Finding the pressure at which CaGeH2O4 (I-42d) reaches a target density

Which pressure gives CaGeH2O4 (I-42d) a density of 4.08 g/cm³, allowing 0.01 g/cm³? The answer comes from calculations with LDA, run in CP2K. Runs can only be done at 0, 3, 6 and 9 GPa. Nothing in between is available.

Starting at 0 GPa, the calculation returns 3.79 g/cm³. So far the result is too low. It is known that pressure raises the density. This points to 6 GPa as the next setting, and it gives 3.99 g/cm³. Joining the last two results by a straight line gives about 8.7 GPa for the target. At 9 GPa, the nearest setting, the result is 4.08 g/cm³. That is close enough to the target of 4.08 g/cm³, so the search stops here after three runs.